### Al5GaAs3P3 (P3m1) and pressure: a step-by-step search for a wanted lattice parameter c

The task is to find the pressure at which Al5GaAs3P3 (P3m1) has a lattice parameter c of 19.08 Å, give or take 0.03 Å. We use r2SCAN in the unnamed plane-wave code and try one setting after another. Only 0, 1, 2 and 4 GPa are available as settings for the runs, and any answer must be chosen from among them.

The first run is made at 0 GPa and gives a value of 19.31 Å.

Because the current value is too high, we need to push it the other way. Here a basic physical fact helps: pressure usually shortens the lattice parameters. Following it, we choose 1 GPa and obtain 19.24 Å.

From a linear estimate based on the latest two runs, the target should be reached at about 3.3 GPa. We choose 4 GPa as the nearest setting and obtain 19.03 Å.

Because the target is somewhere between the values at 1 GPa and 4 GPa, the next step is 2 GPa, which yields 19.16 Å.

Since 2 GPa and 4 GPa are neighbours and the target 19.08 Å lies between their results, there is nothing left to try, and neither result is close enough. The best we can offer is 4 GPa, with 19.03 Å. A straight line through the two results reaches the target at roughly 3.2 GPa.